**Searching crystals that contain silver for a target band gap**

The question is which of 13 crystals that contain silver has a band gap of 1.4 eV, within 0.1 eV. I calculated candidates one at a time using HSE06 in VASP 6.6.1. The table below gives the volume per atom of each candidate, taken from earlier calculations.

| candidate | structure | volume per atom (Å³) |
|---|---|---|
| CdAg2SnTe4 | I-42m | 34.08 |
| AlGa3Ag4Te8 | C2 | 30.82 |
| AgBiSe2 | R3m | 31.18 |
| CdAg2SiTe4 | I-4 | 31.74 |
| Cd2Ag4GeSnS8 | Pm | 24.04 |
| AlCd2AgSe4 | I-42m | 26.84 |
| AlAgTe2 | I-42d | 30.79 |
| Zn2GaAgS4 | I-4 | 20.78 |
| Al2CuAgO4 | P-6m2 | 10.51 |
| AlGaAg2Se4 | I-4 | 24.92 |
| AlAgSe2 | P-4m2 | 24.73 |
| VAgO3 | R-3 | 12.10 |
| MgAg2SnTe4 | Aem2 | 33.75 |

The choice follows a trend seen earlier among crystals that contain silver, where a larger volume per atom mostly goes with a smaller band gap.

First candidate: AlAgTe2, with 2.1 eV.

To bring the value down I chose CdAg2SnTe4, with a larger volume per atom (34.08 Å³). It gives 0.6 eV.

From a linear estimate over the last two runs, the volume per atom should be about 32.33 Å³. The closest remaining candidate is CdAg2SiTe4 at 31.74 Å³, which gives 1.5 eV.

This is the crystal I was looking for, so the search ends here.